## Picking a crystal with a set Fermi velocity from crystals of two elements

Calculations with PBEsol+D3(BJ), run in GPAW, are made one candidate at a time to find which of 10 crystals of two elements reaches a Fermi velocity of 11.677 ×10⁵ m/s, within 0.200 ×10⁵ m/s. The crystal structures had been relaxed with r2SCAN before these calculations. Already available for all candidates is the mean atomic mass, shown in the table.

| candidate | structure | mean atomic mass (u) |
|---|---|---|
| AgSn | NiAs type | 113.29 |
| InAu | P4/mmm | 155.89 |
| GaP | rock salt | 50.35 |
| InAg | R-3m | 111.34 |
| CuSe | rock salt | 71.26 |
| InAg | CsCl type | 111.34 |
| AuSn | CsCl type | 157.84 |
| AgSn | CsCl type | 113.29 |
| LiO | rock salt | 11.47 |
| AgSn | R-3m | 113.29 |

Among crystals of two elements, a higher mean atomic mass mostly goes with a higher Fermi velocity, according to earlier results. The search uses this to choose the next candidate. We start with InAu, which gives 13.031 ×10⁵ m/s. The result lies above the target. The next candidate therefore has a lower mean atomic mass: AgSn (CsCl type), at 113.29 u, which gives 11.788 ×10⁵ m/s. This crystal is the one that was looked for, and the search ends here.